Selection of a crystal from crystals that contain lanthanum by its bulk modulus

We screen 16 crystals that contain lanthanum for a bulk modulus of 59.40 GPa, allowing 4.00 GPa, with sequential SevenNet-0 calculations in SevenNet. Earlier calculations give the following values of mean nearest-neighbour distance for the candidates.

<table>
<tr><th>candidate</th><th>mean nearest-neighbour distance (Å)</th></tr>
<tr><td>La2SnPbO6 (R-3)</td><td>2.209</td></tr>
<tr><td>LaY4P5 (R-3m)</td><td>2.859</td></tr>
<tr><td>Ca2LaRuO6 (C2/m)</td><td>2.104</td></tr>
<tr><td>LaYTi2S6 (Fm-3m)</td><td>2.491</td></tr>
<tr><td>La2SiGe (Amm2)</td><td>2.893</td></tr>
<tr><td>LaTiSO2 (P4/mmm)</td><td>2.249</td></tr>
<tr><td>La4InGe4Sn (P4/m)</td><td>2.898</td></tr>
<tr><td>La2ScAlO6 (C2/m)</td><td>2.041</td></tr>
<tr><td>La4SnPb3O4 (I4mm)</td><td>2.648</td></tr>
<tr><td>LaHS (P4/nmm)</td><td>2.624</td></tr>
<tr><td>La2GaPt2As (Imm2)</td><td>2.739</td></tr>
<tr><td>LaScAl2O6 (P-3m1)</td><td>1.947</td></tr>
<tr><td>La2SiGeO7 (Cm)</td><td>1.825</td></tr>
<tr><td>La4SeSO4 (P2/m)</td><td>2.541</td></tr>
<tr><td>La8TeSe2SO8 (C2/m)</td><td>2.545</td></tr>
<tr><td>La2BC3 (Amm2)</td><td>1.770</td></tr>
</table>

The choice of candidates follows a trend seen in earlier results for crystals that contain lanthanum. In these, a larger mean nearest-neighbour distance usually comes with a lower bulk modulus.

1. Our first calculation, for LaTiSO2, gives 143.07 GPa.
2. This is too high, so we turn to a crystal with a larger mean nearest-neighbour distance: La4InGe4Sn, with a mean nearest-neighbour distance of 2.898 Å, gives 57.78 GPa.

This makes it the crystal sought, and the search stops here.